The question is which of 10 crystals of space group I-42m that contain tellurium has an elastic constant C13 within 2 GPa of 38 GPa. PET-OMAD-S calculations in UPET 0.3.1 are done for one candidate at a time. Values of the formation energy from earlier calculations are available for the candidates and are summarised below.

| candidate | formation energy (eV/atom) |
|---|---|
| Na2CdSnTe4 | -0.4986 |
| Cu2HgGeTe4 | -0.0697 |
| CdAg2GeTe4 | -0.0953 |
| NbCu3Te4 | 0.0036 |
| K2HgSnTe4 | -0.5521 |
| Cu2HgPbTe4 | -0.0525 |
| Zn4TeSeS2 | -0.6466 |
| Cs2HgSnTe4 | -0.5819 |
| Rb2HgSnTe4 | -0.5558 |
| Ga2HgTe4 | -0.2539 |

Earlier results for crystals of space group I-42m that contain tellurium show that those with a higher formation energy mostly have a higher elastic constant C13. This was used to guide the choice.

Starting with K2HgSnTe4, the calculated elastic constant C13 is 6 GPa. Since the value is too low, the next candidate should have a higher formation energy. CdAg2GeTe4 (-0.0953 eV/atom) is chosen and gives 38 GPa. The search ends here, as this crystal fits the target. In total, two runs were made.